Among 14 crystals with the half-Heusler structure, one with a maximum zone-centre phonon frequency without LO shift of 190 cm⁻¹ within 5 cm⁻¹ is sought. Each candidate is calculated separately using LDA in GPAW 26.7.0. Values of the bulk modulus from earlier calculations are available for the candidates and are summarised below.

| candidate | bulk modulus (GPa) |
|---|---|
| TiAlAu | 140.10 |
| TiCoBi | 150.49 |
| HfNiSi | 178.15 |
| MgAgSn | 71.62 |
| HfPdGe | 161.17 |
| LuZnSn | 77.17 |
| HfAlAu | 144.26 |
| YZnPb | 64.47 |
| ZrCoP | 194.73 |
| LiHgP | 65.77 |
| LuHgSn | 70.55 |
| LiTlGe | 46.03 |
| ZrPtGe | 167.55 |
| AlGaAu | 115.01 |

Among crystals with the half-Heusler structure, a higher bulk modulus has mostly gone together with a higher maximum zone-centre phonon frequency without LO shift in earlier results, and the choice was made accordingly.

The first candidate is HfNiSi, with a maximum zone-centre phonon frequency without LO shift of 316 cm⁻¹.

Since the value is too high, the next candidate should have a lower bulk modulus. YZnPb (64.47 GPa) is chosen and gives 183 cm⁻¹.

From the last two results, a linear estimate gives roughly 70.45 GPa for the bulk modulus. The candidate left that comes nearest is LuHgSn (70.55 GPa). It gives 128 cm⁻¹.

Contrary to the rule of thumb, LuHgSn gives a value further from the target, so bulk modulus is not the only factor. Because the result is too low, TiAlAu is calculated next, as its bulk modulus of 140.10 GPa is higher. It gives 286 cm⁻¹.

A straight line through the last two results puts the target at a bulk modulus of about 97.84 GPa. Of the candidates left, AlGaAu comes nearest, with 115.01 GPa, and it gives 239 cm⁻¹.

A straight line through the last two results puts the target at a bulk modulus of about 88.85 GPa. Of the crystals left, LuZnSn comes nearest, at 77.17 GPa, and gives 187 cm⁻¹.

Since the result agrees with 190 cm⁻¹, this crystal is the one that was looked for.